Calculations with the unnamed code at the PBE level are employed to determine the biaxial strain in the plane normal to [001] at which the minimum direct gap of K2S (antifluorite) equals 2.45 eV within 0.02 eV. Only the settings -3, -2.5, 0 and +2 % are accessible to the calculations, which restricts the comparison to these points.

The search begins at 0 %, where the result is 2.50 eV. This value is too high, and since a single run cannot show which direction to take, a second run is made at +2 %, giving 2.38 eV. The search thus closed without success. Between the adjacent settings 0 % and +2 % the result passes through the target of 2.45 eV, yet neither of them lies within the tolerance. The nearer is 0 %, which gives 2.50 eV, and linear interpolation between the two results points to a setting of about +0.83 %.